Which of 12 crystals of space group R3m has a band gap of 0.50 eV, within 0.04 eV? The band gap is calculated with SCAN in VASP 6.6.1, one candidate at a time. The atomic positions and cells come from an earlier relaxation with PBE.

The following table lists the known mean atomic mass of each candidate:

```
candidate  mean atomic mass (u)
In5Sb4P                   109.2
BeSnAs2                    69.4
Ca2ZrHfO6                  44.6
AlBP2                      24.9
Ga5Sb4P                    86.7
Al5Sb4P                    65.3
Al4Sb2AsP                  57.2
FeAgSeO                    64.7
BaHfBiP                   138.9
GeSnPb2                   151.4
Si3Ge                      39.2
CdPbTeS                   119.8
```

The choice of candidates draws on a trend seen in crystals of space group R3m. There, a higher mean atomic mass mostly goes with a smaller band gap.

The search opens with Ca2ZrHfO6. Its band gap is 4.21 eV.

This is above the target. A candidate with a higher mean atomic mass should help, and GeSnPb2 has one, at 151.4 u. Its result is 0.00 eV.

A straight line through the last two results puts the target at a mean atomic mass of about 138.7 u. Of the candidates left, BaHfBiP comes nearest, at 138.9 u. It gives 0.00 eV.

The result falls short. We turn to a crystal with a lower mean atomic mass: In5Sb4P, at 109.2 u. Its result is 0.00 eV.

This is below the target. A candidate with a lower mean atomic mass should help, and Ga5Sb4P has one, at 86.7 u. Its result is 0.00 eV.

That is too low, so the next candidate should have a lower mean atomic mass. The choice is Al5Sb4P, whose mean atomic mass is 65.3 u. It gives 0.50 eV.

This crystal is the one the search was looking for.